The task is to find which of 11 crystals of space group Pm-3m that contain sulfur has a shear modulus of 28 GPa, within 1 GPa. The shear modulus is calculated with PBEsol in Quantum ESPRESSO, one candidate at a time. Previous calculations provide the mean nearest-neighbour distance for all candidates. They are shown in the table that follows.

\begin{tabular}{lr}
\hline
candidate & mean nearest-neighbour distance (Å) \\
\hline
Ca4Se3S & 2.9039 \\
Pb4Te3S & 3.1604 \\
Ba3SrS4 & 3.1322 \\
Pb4SeS3 & 2.9780 \\
Li8SeS3 & 2.4714 \\
Sr3PbS4 & 2.9739 \\
BaCa3S4 & 2.9347 \\
Ba4Se3S & 3.2539 \\
Sc4SN3 & 2.3277 \\
Sr4SeS3 & 3.0142 \\
Na8Se3S & 2.8783 \\
\hline
\end{tabular}

For crystals of space group Pm-3m that contain sulfur, previous results indicate that the mean nearest-neighbour distance and the shear modulus tend to move in opposite directions, those with a larger mean nearest-neighbour distance mostly having a lower shear modulus. We use this to pick candidates. The search starts with Sc4SN3. Its shear modulus is 131 GPa. Too high. Following the rule of thumb, we choose Ba4Se3S, whose mean nearest-neighbour distance of 3.2539 Å is larger, and find 24 GPa. A linear estimate from the last two results places the target near a mean nearest-neighbour distance of 3.2193 Å. The closest candidate left is Pb4Te3S, with 3.1604 Å. It yields 28 GPa. This crystal satisfies the search, which ends here after three runs.